Screening of crystals of space group P2/m for a target formation energy

Which of 13 crystals of space group P2/m has a formation energy of −1.805 eV/atom, within 0.070 eV/atom, is examined here with r2SCAN in GPAW, the formation energy being calculated for one candidate at a time.

For all candidates the mean atomic mass is available beforehand, as given below.

```
candidate,mean atomic mass (u)
MgZn4CdO6,41
Cd6Te5Se,116
Ti2NbMoC4,42
CuAu3Sb4,143
VCuCl2F,41
SrCaN,47
TiMo7,90
Zn2PbN2,73
Hf3Ti5N8,55
Sc5InN6,35
LiGa2Cd,65
TaNbC2,74
Pb8Se5S3,134
```

Earlier results indicate that, within crystals of space group P2/m, the formation energy mostly rises with the mean atomic mass: those with a higher mean atomic mass have a higher formation energy. The search was directed on this basis. The first crystal examined is TaNbC2, and its formation energy is −0.724 eV/atom. The value is too high, and Sc5InN6, having a lower mean atomic mass of 35 u, is therefore examined. It gives −1.795 eV/atom. This crystal meets the target within the tolerance and is thus the one being looked for.